Crystals of space group C2/m screened by formation energy

One candidate at a time, r2SCAN+D3(BJ) calculations in GPAW give the formation energy of 11 crystals of space group C2/m until one reaches −0.416 eV/atom, within 0.040 eV/atom. Already at hand is the mean atomic mass of every candidate:

| candidate | mean atomic mass (u) |
|---|---|
| Bi2S3 | 102.83 |
| Sb4Te5Se | 120.40 |
| BiS2 | 91.03 |
| TaPt2Se6 | 116.10 |
| ReMoS4 | 68.40 |
| Ga4In2Se9 | 81.28 |
| ZrTiS4 | 44.56 |
| Bi2Sb4Te3Se6 | 117.44 |
| InS | 73.44 |
| YCI | 75.94 |
| Nb2PdS6 | 53.84 |

In earlier results on crystals of space group C2/m, mean atomic masses and formation energies mostly rise together: a higher mean atomic mass, a higher formation energy. That guides the choice. A first run on ReMoS4 returns a formation energy of −0.769 eV/atom. The last result is below the target, so the search moves to a higher mean atomic mass. BiS2, with 91.03 u, gives −0.444 eV/atom. This is the crystal that was looked for.